Here the search runs over 9 niobium-doped crystals that contain aluminium. The aim is a change in volume per atom of 0.174 %, within 0.020 %, and each candidate is calculated separately with HSE06 in the unnamed plane-wave code. Earlier calculations give the distance to the site's neighbours of every candidate. These values are collected in the following table.

| candidate | crystal structure | defect | mean distance to neighbours (Å) |
|---|---|---|---|
| TiAlCu2 | Heusler | Nb-doped, cell of 32 atoms | 2.6522 |
| TiAl3 | Cu3Au type | Nb-doped, cell of 32 atoms | 2.8152 |
| Ti2AlN | P6_3/mmc | Nb-doped, cell of 32 atoms | 2.1451 |
| Al | Immm | Nb-doped, cell of 48 atoms | 2.8097 |
| Ti2AlC | P6_3/mmc | Nb-doped, cell of 32 atoms | 2.1367 |
| AlAs | zinc blende | Nb-doped, cell of 54 atoms | 2.5526 |
| Al2O3 | R-3c | Nb-doped, cell of 70 atoms | 2.0904 |
| TaAl4Ir5 | P4/mmm | Nb-doped, cell of 40 atoms | 2.8629 |
| Ti3AlC | Pm-3m | Nb-doped, cell of 40 atoms | 2.1484 |

The choice is guided by what earlier results show for niobium-doped crystals that contain aluminium: a larger distance to the site's neighbours usually comes with a smaller change in volume per atom.

First we calculate Nb-doped TiAlCu2, which gives 0.456 %.

This is too high, so the next candidate should have a larger distance to the site's neighbours: Nb-doped TiAl3, with a distance to the site's neighbours of 2.8152 Å. It gives 0.179 %.

This crystal is therefore the one we were looking for.